Picking one of the crystals of space group I-43d by its band gap

I was looking for one among 8 crystals of space group I-43d with a band gap of 4.084 eV, to within 0.100 eV. Each candidate was calculated in turn in CP2K using LDA.

The volume per atom of each candidate was already known from earlier calculations:

| candidate | volume per atom (Å³) |
|---|---|
| Si3N4 | 9.41 |
| Zr3N4 | 15.25 |
| Sn3N4 | 14.30 |
| Ga | 17.32 |
| Ge3N4 | 10.88 |
| Si3Sb4O12 | 13.56 |
| In4Si3O12 | 11.91 |
| Si3Bi4O12 | 13.92 |

I relied on a trend seen in earlier results for crystals of space group I-43d: a larger volume per atom mostly came with a smaller band gap. I started with Si3Sb4O12, which gave 3.818 eV. That was too low, so I took a crystal with a smaller volume per atom next: In4Si3O12, with a volume per atom of 11.91 Å³. It gave 1.351 eV. The step to In4Si3O12 led away from the target, against expectation, so the volume per atom did not tell the whole story. The search continued. Since the value was too low, I went for Si3N4, with a smaller volume per atom of 9.41 Å³. It came out at 4.024 eV. With this crystal inside the tolerance, the search was complete after three runs.